Screening crystals that contain gold by bulk modulus

Goal: among 11 crystals that contain gold, one with a bulk modulus of 95.45 GPa, within 5.00 GPa. Candidates run one by one with r2SCAN in VASP. The table gives the formation energy of each candidate, taken from earlier calculations.

| candidate | structure | formation energy (eV/atom) |
|---|---|---|
| InAu2Sn | P-6m2 | -0.22 |
| AlAuTe2 | I-42d | -0.35 |
| Au3Rh | Cu3Au type | 0.16 |
| Au4W | I4/m | 0.45 |
| AuBi | NiAs type | -0.02 |
| AuPt3 | Cu3Au type | 0.05 |
| ThAu | Cmcm | -0.69 |
| Al2CuAuSe4 | I-4 | -0.66 |
| AuPd3 | Cmmm | -0.04 |
| AlAu | R-3m | -0.29 |
| Au2Pb | cubic Laves | -0.07 |

The choice is guided by earlier results for crystals that contain gold: where the formation energy is higher, the bulk modulus is mostly higher.

Beginning with AuPd3, the result is 177.14 GPa. To bring the result down, AlAuTe2 was tried, having a lower formation energy of -0.35 eV/atom. It gives 55.93 GPa. By a straight line through the last two points, the target lies near -0.25 eV/atom in formation energy. InAu2Sn (-0.22 eV/atom) is nearest and gives 87.72 GPa. The result is too low, so Au2Pb follows, its formation energy higher at -0.07 eV/atom. Result 96.03 GPa. That meets the target. The search ends with this crystal after four runs.